This search goes through 12 crystals that contain gallium, one at a time, until one shows a longitudinal speed of sound of 5.3 km/s within 0.1 km/s. Method: SevenNet-0 in SevenNet. Known mean nearest-neighbour distance of the candidates, taken from earlier calculations:

| candidate | mean nearest-neighbour distance (Å) |
|---|---|
| AlGa2P3O12 (C2) | 1.5870 |
| GaIn7N8 (Pmm2) | 2.1327 |
| Sc2Al3GaIn2O12 (R3) | 1.9498 |
| Sc2AlGa3In2O12 (R3) | 1.9740 |
| GaInO3 (R3c) | 1.9922 |
| Ga5InAs6 (R3) | 2.5054 |
| Ga4InN5 (R3m) | 1.9731 |
| YAl4Ga2InO12 (R3) | 1.9464 |
| Al3GaCd4As4S4 (R3m) | 2.4156 |
| Li2Ga2TeS3 (C2) | 2.3852 |
| AlGaSbP (Pm) | 2.4684 |
| MgAlGaSe4 (I-4) | 2.4585 |

Earlier results for crystals that contain gallium show that those with a larger mean nearest-neighbour distance mostly have a lower longitudinal speed of sound. This guides the choice. Starting with Al3GaCd4As4S4: 4.3 km/s. To raise the result, the next crystal has a smaller mean nearest-neighbour distance: GaIn7N8, at 2.1327 Å. Its calculation gives 5.3 km/s. This is the crystal sought, and the search ends.